In this section, the biaxial strain in the (110) plane was sought at which the band gap of Rb2S (antifluorite) reached 2.063 eV to within 0.004 eV. The runs were made with PBEsol in SIESTA. No settings other than -1.2, 0, +1.2 and +2.4 % could be used for the runs.

Starting at 0 %, the calculation gave 2.143 eV. The value was too high. Since one run alone did not indicate the direction, a second one followed at -1.2 %, giving 2.154 eV. The previous step had been in the wrong direction. A run on the opposite side, at +1.2 %, gave 2.107 eV. A straight line through the two most recent runs met the target at roughly +3.4 %. Since +2.4 % was the nearest available setting, it was taken next. It gave 2.064 eV. With this value inside the tolerance, the search was complete after four runs.